The 14 elemental crystals are searched for a maximum zone-centre phonon frequency without LO shift of 1276.48 cm⁻¹, within 50.00 cm⁻¹, by calculating one candidate at a time with PBE in VASP.

Earlier calculations provide the volume per atom of every candidate, listed below.

```
candidate	structure	volume per atom (Å³)
Au	hcp	18.0
Sm	hcp	38.6
Ge	diamond	23.9
C	diamond	5.7
Pb	diamond	43.6
Si	diamond	20.4
Hg	P6/mmm	30.2
Ir	hcp	14.6
Nb	hcp	18.6
Si	Ia-3	18.4
C	I4/mmm	6.0
Ge	P4_32_12	21.5
Ru	P6_3/mmc	13.8
Bi	R-3m	36.8
```

The choice is guided by earlier results for elemental crystals: where the volume per atom is larger, the maximum zone-centre phonon frequency without LO shift is mostly lower. For Ge (P4_32_12), the first candidate, the maximum zone-centre phonon frequency without LO shift is 268.92 cm⁻¹. To bring the value up, C (diamond) with a smaller volume per atom (5.7 Å³) is calculated next: 1290.63 cm⁻¹. This crystal meets the target 1276.48 cm⁻¹ within the tolerance and ends the search after two runs.